Screening crystals of space group Imma for a given formation energy

The aim is to find, among 10 crystals of space group Imma, a crystal whose formation energy is -2.6464 eV/atom within 0.0800 eV/atom. Each candidate is calculated in turn with r2SCAN in VASP. Earlier calculations supply the mean nearest-neighbour distance for all candidates, which are listed here.

```
candidate	mean nearest-neighbour distance (Å)
TiNbC2	2.20
HfSnS4	2.55
SnSeS	2.63
TiSnS4	2.47
MgAlInO4	1.97
MgZnO2	2.11
GeSnSe4	2.61
ZrSnS4	2.56
Ca3GeS	2.78
MnRu	2.59
```

Earlier results for crystals of space group Imma link mean nearest-neighbour distance and formation energy: where the mean nearest-neighbour distance is larger, the formation energy is mostly higher. This rule guides the search.

The first candidate is GeSnSe4, and its formation energy comes out as -0.2651 eV/atom.

That is too high, so a crystal with a smaller mean nearest-neighbour distance comes next: MgAlInO4, with 1.97 Å. It gives -2.6689 eV/atom.

This crystal meets the target within the tolerance, which ends the search.